Task: find the share of W replaced by Fe at which the density of W (bcc) reaches 11.525 g/cm³, within 0.500 g/cm³. Calculations use PBE in GPAW 26.7.0. Runs are possible at 0, 25, 50, 75 and 100 % only.

Start at 100 %. Result: 8.079 g/cm³. Too low on the first run, which used an end setting. The remaining settings all lie on one side. Next: 50 %. Result: 14.510 g/cm³.

By a straight line through the last two results, the target lies at about 73 %. Closest setting: 75 %. It gives 11.603 g/cm³. This is within the tolerance. The search ends after three runs.